We are looking for a crystal with a volume per atom of 20.74 Å³, give or take 0.90 Å³, among 16 crystals that contain magnesium. Each candidate is calculated in turn with PBEsol, using VASP. The mean atomic mass is available for all the candidates, as follows.

| candidate | structure | mean atomic mass (u) |
|---|---|---|
| Mg4TeSeS2 | Imma | 45.99 |
| MgMnF4 | Cmmm | 25.87 |
| MgHg2S3 | P3m1 | 86.94 |
| MgMoO4 | Cmcm | 30.71 |
| Mg2ZnO3 | C2/m | 27.00 |
| MgCd3S4 | P-4m2 | 61.22 |
| Mg3AsP | P3m1 | 35.76 |
| MgMnO2 | R-3m | 27.81 |
| MgGeSbAs | I2_12_12_1 | 73.40 |
| Ca2MgCdI2N2 | Cmm2 | 62.34 |
| Mg2ZnCd2CuO6 | Cm | 41.53 |
| MgAlGaO4 | Cm | 26.43 |
| MgZnCd4Te6 | Cm | 108.74 |
| Mg2ZnPbTe4 | Cm | 103.95 |
| Mg2TeS | Pmn2_1 | 52.07 |
| Mg3Zn2Cd4Se9 | Cm | 75.78 |

Previous results suggest that, for crystals that contain magnesium, the volume per atom is mostly larger where the mean atomic mass is higher. Candidates are picked with this in mind.

First up is MgAlGaO4, which gives 9.86 Å³.

The value falls short, so we pick MgCd3S4, with a higher mean atomic mass of 61.22 u. Result: 24.21 Å³.

On a straight line through the last two results, the target would lie at a mean atomic mass of roughly 52.81 u. Among the remaining candidates Mg2TeS comes closest, with 52.07 u. It gives 27.27 Å³.

Mg2TeS does not follow the rule of thumb: its result is further from the target. Mean atomic mass alone is not enough to guide the choice, and we go on. Since that is too high, MgMoO4 is run next for its lower mean atomic mass (30.71 u). It gives 13.08 Å³.

A straight line through the last two results puts the target at a mean atomic mass of about 42.24 u. Of those left, Mg2ZnCd2CuO6 (41.53 u) is nearest, and it gives 13.07 Å³.

The result for Mg2ZnCd2CuO6 moved away from the target, against the rule of thumb, so mean atomic mass is not all that counts. The search goes on. As the result is below the target, the next candidate should have a higher mean atomic mass. Mg4TeSeS2, at 45.99 u, comes out at 20.16 Å³.

That is the one. Six runs in all.